Locating the pressure that yields the required volume per atom in TiSnPb2O6 (P4/mmm)

The aim is to find the pressure at which the volume per atom of TiSnPb2O6 (P4/mmm) reaches 12.017 Å³, to within 0.050 Å³. This is determined from calculations with PET-MAD-S 1.6 in UPET. Runs can be carried out at 0, 5, 10 and 15 GPa, and nowhere in between.

Starting at 0 GPa, the result is 12.898 Å³. At this stage the result is too high. It is known that pressure lowers the volume per atom, so the search moved to 5 GPa, which gave 12.555 Å³. A linear estimate from the last two runs puts the target at roughly 12.8 GPa. The closest setting available is 15 GPa, and it gives 11.987 Å³. The result is within the tolerance, and no further runs are needed.